An elastic constant C13 of 77.4 GPa, within 3.0 GPa, is the target for a search among 13 crystals of three elements. The calculations use PET-MAD-S 1.6 in UPET 0.3.1, one candidate after another. The table gives the mean nearest-neighbour distance of the candidates, known from earlier calculations.

| candidate | mean nearest-neighbour distance (Å) |
|---|---|
| Ti3Nb2Al3 (P6_3/mcm) | 2.67 |
| ReWS6 (P4/mmm) | 2.32 |
| AlGa3Sb4 (P-4m2) | 2.66 |
| Ag3Pd3Sn2 (R3m) | 2.79 |
| ScAlP2 (P3m1) | 2.42 |
| Hf4RuN5 (I4/mmm) | 2.19 |
| HfTi3C4 (P4/mmm) | 2.16 |
| Si2Ge3Sn (P3m1) | 2.43 |
| Ga2AsP (P3m1) | 2.39 |
| InCuSn (I4/mmm) | 2.81 |
| KTlCl2 (P-3m1) | 3.17 |
| Ti2SiC (R-3m) | 2.26 |
| BaYMg4 (P-6m2) | 3.28 |

The search is guided by a trend seen in earlier results for crystals of three elements: where the mean nearest-neighbour distance is larger, the elastic constant C13 is mostly lower.

1. The calculation for HfTi3C4 comes first and yields 98.1 GPa.
2. This is too high, so the next candidate has a larger mean nearest-neighbour distance: ScAlP2, at 2.42 Å. It gives 55.3 GPa.
3. Drawing a straight line through the last two results gives a mean nearest-neighbour distance of about 2.29 Å. ReWS6, with 2.32 Å, lies nearest and yields 54.6 GPa.
4. For ReWS6, the result moved the wrong way. The mean nearest-neighbour distance is therefore not the only guide. Since the value lies below the target, Hf4RuN5 is chosen next for its smaller mean nearest-neighbour distance of 2.19 Å. It yields 97.5 GPa.
5. By a linear estimate, the target lies at a mean nearest-neighbour distance of about 2.25 Å. The next candidate is Ti2SiC, nearest at 2.26 Å, with a result of 77.2 GPa.

Its result meets the target of 77.4 GPa within the tolerance, and the search among the crystals ends.